At which biaxial strain in its plane does the work function of FeBi2Se4 (single layer) come to 5.174 eV, to within 0.010 eV? Calculations with LDA in GPAW are used to answer this. Calculations are available only at the following settings: 0, +1.5, +3 and +6 %.

The search begins at +3 %, where the result is 5.217 eV. Being too high, this value calls for a second run, since the direction cannot be inferred from one point. At +1.5 % the result is 5.148 eV. Between the neighbouring settings +1.5 % and +3 % the result passes the target of 5.174 eV, but neither setting comes within the tolerance. The setting +1.5 % gives the closest value, 5.148 eV. Interpolating linearly, the target would be reached at roughly +2.1 %.